The work function across films with (010) faces and the search for a target value

Among 13 films with (010) faces, we look for a work function of 4.72 eV, allowing a tolerance of 0.06 eV. The work function is computed with WC in SIESTA, one candidate at a time.

The mean nearest-neighbour distance of each candidate is known from earlier calculations and is listed in the following table.

```json
[
  {"candidate": "Cu2SnTe3(010)", "crystal structure": "Imm2", "film": "19.3 Å", "mean nearest-neighbour distance (Å)": 2.5926},
  {"candidate": "GaInPd(010)", "crystal structure": "–", "film": "7 Å, Ga at the surface", "mean nearest-neighbour distance (Å)": 2.6977},
  {"candidate": "ZrMoP2(010)", "crystal structure": "Imm2", "film": "6.8 Å", "mean nearest-neighbour distance (Å)": 2.4977},
  {"candidate": "PdS2(010)", "crystal structure": "Pbca", "film": "8.4 Å", "mean nearest-neighbour distance (Å)": 2.1639},
  {"candidate": "Cd4PbS5(010)", "crystal structure": "C2/m", "film": "5.8 Å", "mean nearest-neighbour distance (Å)": 2.6535},
  {"candidate": "AlIn2Sn3(010)", "crystal structure": "–", "film": "10 Å, Al at the surface", "mean nearest-neighbour distance (Å)": 2.9722},
  {"candidate": "In2TlSn3(010)", "crystal structure": "–", "film": "10 Å, Tl at the surface", "mean nearest-neighbour distance (Å)": 3.2131},
  {"candidate": "CaSb2(010)", "crystal structure": "P2_1/m", "film": "10.7 Å", "mean nearest-neighbour distance (Å)": 3.0610},
  {"candidate": "Si3Sn3Se2O10(010)", "crystal structure": "–", "film": "10 Å, Se at the surface", "mean nearest-neighbour distance (Å)": 1.9106},
  {"candidate": "In2CdSn3(010)", "crystal structure": "–", "film": "10 Å, Cd at the surface", "mean nearest-neighbour distance (Å)": 3.0952},
  {"candidate": "FeCo(010)", "crystal structure": "Cmme", "film": "7.9 Å", "mean nearest-neighbour distance (Å)": 2.3805},
  {"candidate": "Pt2Si(010)", "crystal structure": "Pnma", "film": "3.6 Å", "mean nearest-neighbour distance (Å)": 2.3924},
  {"candidate": "Si3Sn3S2O10(010)", "crystal structure": "–", "film": "10 Å, S at the surface", "mean nearest-neighbour distance (Å)": 1.9035}
]
```

In films with (010) faces, as earlier results show, those with a larger mean nearest-neighbour distance mostly have a smaller work function. The search is directed accordingly.

1. A first calculation for ZrMoP2(010) yields 4.31 eV.
2. The result lies below the target. Moving to a smaller mean nearest-neighbour distance, we calculate PdS2(010) (mean nearest-neighbour distance 2.1639 Å) and find 4.94 eV.
3. A straight line through the last two results puts the target at a mean nearest-neighbour distance of about 2.2805 Å. Of the crystals left, FeCo(010) comes nearest, with 2.3805 Å, and gives 4.69 eV.

With this result, the crystal sought has been found, after three runs in total.